Bulk modulus among crystals that contain iodine

The search looked for a bulk modulus of 21.1 GPa, within 0.5 GPa, among 8 crystals that contain iodine. Each candidate was calculated in turn in SevenNet 0.13.0 at the SevenNet-0 level.

Earlier calculations had given the mean nearest-neighbour distance for each candidate, listed in the table below.

```
candidate            mean nearest-neighbour distance (Å)
Cs6IBrO2 (P4/mmm)                                   3.18
Cs2IBr (P4/mmm)                                     3.91
Cd2AsI (P3m1)                                       2.72
CsRbPdIBr5 (Imm2)                                   2.83
Ti2INF2 (Pmmm)                                      2.16
Na2Li2I2O (I4/mmm)                                  2.34
CsRb3I2Br2 (I4/mmm)                                 3.63
BaSrI2F2 (P2_1/m)                                   2.75
```

Earlier results for crystals that contain iodine showed that those with a larger mean nearest-neighbour distance mostly had a lower bulk modulus, and this guided the choice of candidates.

The first candidate was CsRb3I2Br2, whose bulk modulus came out as 11.5 GPa.

Since the value fell short of the target, the next candidate was Cs6IBrO2, with a smaller mean nearest-neighbour distance of 3.18 Å. Its result was 15.8 GPa.

The straight line through the last two points reached the target at a mean nearest-neighbour distance near 2.63 Å. The next candidate was therefore Cd2AsI, whose mean nearest-neighbour distance is 2.72 Å. It gave 17.5 GPa.

The value lay below the target, so Na2Li2I2O, with a smaller mean nearest-neighbour distance (2.34 Å), followed. It gave 21.1 GPa.

The search ended here, since this was the crystal that had been sought.